At which pressure does the lattice parameter b of TiTaNb2Ru4 (Amm2) come to 6.5395 Å, to within 0.0030 Å? This question is addressed through r2SCAN calculations carried out in VASP. Calculations can be carried out only at the following settings: 0, 2, 4 and 6 GPa.

The initial run was made at 0 GPa and produced 6.5930 Å.

The value obtained so far is too high. Since pressure usually shortens the lattice parameters, the next run was made at 2 GPa, which gives 6.5736 Å.

A straight line through the last two runs reaches the target at about 5.5 GPa. The nearest available setting is 6 GPa, which gave 6.5381 Å.

This value agrees with the target of 6.5395 Å within the tolerance, and the search ends here.